Among 12 crystals of space group Pmma that contain oxygen, a crystal with a lattice parameter a of 6.98 Å, within 0.09 Å, was sought. The lattice parameter a was calculated for one candidate at a time with PET-OMat-S in UPET.

The mean atomic mass of each candidate, known beforehand, is listed below.

```
candidate  mean atomic mass (u)
TaWO5                      63.5
HfWO5                      63.2
InAu3O2                   123.0
RuWO5                      52.1
SiGeO4                     27.5
VWO5                       45.0
WMoO6                      47.0
WSiO5                      41.7
TeSeO6                     37.8
WMoO5                      51.4
TiSiO4                     23.3
CrSeO6                     28.4
```

For crystals of space group Pmma that contain oxygen, earlier results indicate that the lattice parameter a tends to be larger when the mean atomic mass is higher. This was used to select the next candidate.

For WMoO6, the first candidate, the calculated lattice parameter a is 7.62 Å.

The result is too high. The next candidate, SiGeO4, has a lower mean atomic mass (27.5 u) and gives 5.43 Å.

Linear estimate: a mean atomic mass of about 41.3 u. Nearest remaining candidate: WSiO5, with 41.7 u. Result: 5.45 Å.

Too low. Moving to a higher mean atomic mass, the next candidate is VWO5 (45.0 u), which yields 6.92 Å.

With this result within the tolerance, the search is complete. It required four runs.